# Finding the biaxial strain in the (0001) plane that gives Cu3Ge (P-6m2) a chosen density

We seek the biaxial strain in the (0001) plane at which Cu3Ge (P-6m2) has a density of 8.23 g/cm³, to within 0.01 g/cm³, and we use PBE in VASP 6.6.1 to find it. The calculations cover only the settings -1.5, -0.75, 0, +0.75 and +1.5 %.

At 0 %, the starting point, the calculation yields 8.07 g/cm³.
So far the value is too low. Given that stretching a crystal usually lowers its density, the search turns to -1.5 %, where the calculation yields 8.23 g/cm³.
With this value inside the tolerance, the search stops. It takes two runs in all.